The search covers 15 crystals of space group C2, looking for one with an effective hole mass of 2.22 mₑ, within 0.10 mₑ. Each candidate is calculated separately with PBE in VASP 6.6.1.

From earlier calculations, the band gap of each candidate is already known:

| candidate | band gap (eV) |
|---|---|
| Pb4Te2SeS | 0.60 |
| Ag6TeSI2 | 0.38 |
| CsGeI2Br | 1.50 |
| Na2AlInSi4O12 | 4.21 |
| Al5In3As2P6 | 1.60 |
| ZnAl2P2I2 | 1.11 |
| Mg2C2S3O3 | 2.48 |
| V2ZnO6 | 2.44 |
| SiSn2PbO8 | 0.41 |
| K6TaNbSe16 | 0.50 |
| LuScTa2O8 | 3.85 |
| Al2Ga2Sb3As | 0.31 |
| Al5Sb2AsP2 | 1.28 |
| Mg2Te3C2O3 | 1.24 |
| Ba2Zn3PbO6 | 2.45 |

Within crystals of space group C2, earlier results link a larger band gap to a larger effective hole mass in most cases. That link steers the choice.

1. Calculated first, ZnAl2P2I2 yields an effective hole mass of 0.74 mₑ.
2. Since the result is too low, the search turns to Mg2C2S3O3, whose band gap is larger at 2.48 eV. Its result is 3.66 mₑ.
3. A straight-line estimate from the last two runs calls for a band gap of around 1.80 eV. Next comes Al5In3As2P6, the nearest remaining candidate at 1.60 eV, which gives 0.25 mₑ.
4. The last two results, taken along a straight line, suggest a band gap of about 2.11 eV. Among the remaining candidates, V2ZnO6 with 2.44 eV lies closest. Its result is 2.20 mₑ.

This is the crystal the search was looking for, found after four runs.